ZrHf2TiN4 (Cmmm): lattice parameter b as controlled by share of N replaced by O

The aim is to find the share of N replaced by O at which ZrHf2TiN4 (Cmmm) has a lattice parameter b of 8.9198 Å (tolerance 0.0020 Å). Calculations were run with PBEsol in VASP. The available settings are limited to 0, 6.25, 12.5 and 25 %.

The first run, at 6.25 %, gives 8.8905 Å. The result is under the target, but one run alone gives no direction. At 25 %, the value is 8.9207 Å. This is within the tolerance of the target, so the search ends here. Between the runs, an interpolated estimate for exactly 8.9198 Å is 24.44 %.